# Crystal selection by density among crystals of space group P4/nmm

Objective: identify which of 8 crystals of space group P4/nmm has a density of 2.4 g/cm³, within 0.1 g/cm³. The density is calculated for one candidate at a time with GAM in VASP.

Candidates and their known mean atomic mass:

```
candidate    mean atomic mass (u)
TiCu                           56
Na2InH4ClO4                    22
WO3                            58
CaHF                           20
SrMnSn                         87
Na2InH4BrO4                    26
SrHF                           36
MgHF                           15
```

The choice is guided by earlier results for crystals of space group P4/nmm: in these, the density is mostly higher where the mean atomic mass is higher.

Run 1, SrHF: 3.5 g/cm³. The value is too high. CaHF, with its lower mean atomic mass of 20 u, is calculated next and yields 2.4 g/cm³. The result agrees with the target of 2.4 g/cm³ within the tolerance. This crystal is therefore the one sought, found after two runs.